Among 11 crystals of space group Cm that contain tellurium, a formation energy of −0.6960 eV/atom, within 0.0600 eV/atom, is sought. Each candidate is calculated in turn with optB88-vdW in CP2K 2026.2. Values of the volume per atom, taken from earlier calculations, are listed for all candidates.

| candidate | volume per atom (Å³) |
|---|---|
| Bi3SbTe2Se2S2 | 31.122 |
| Hf4TeSe2S5 | 24.248 |
| Sc2Ge2Te5 | 29.996 |
| HfPt2TeSe3S2 | 23.701 |
| W2TeSe3 | 22.960 |
| Re4Te7S | 25.519 |
| Bi3SbTe3SeS2 | 31.911 |
| HfPt2TeS5 | 22.151 |
| Ge2Bi2Te5 | 34.755 |
| Ge2Sb2Te5 | 33.408 |
| Zr4TeSe2S5 | 24.943 |

Among crystals of space group Cm that contain tellurium, those with a larger volume per atom have mostly had a higher formation energy in earlier results, and the search uses this.

Starting with HfPt2TeS5 gives a formation energy of −0.8355 eV/atom.

The value falls short of the target, so the next candidate has a larger volume per atom. HfPt2TeSe3S2, at 23.701 Å³, gives −0.7278 eV/atom.

The result is within the tolerance. This crystal is the one sought, found after two runs.